The question is at which biaxial strain in the (001) plane the band gap of GaInTeSe (Ima2) reaches 0.48 eV, within 0.01 eV. We answer it with r2SCAN calculations in VASP. The settings we can actually compute are -3.6, -2.4, -1.2 and 0 %, and no others.

Starting from -1.2 %, we obtain 0.65 eV.

Too high, and with a single point the direction is unclear. A second run at -3.6 % gives 0.48 eV. That lands within the tolerance around the target 0.48 eV, and we stop.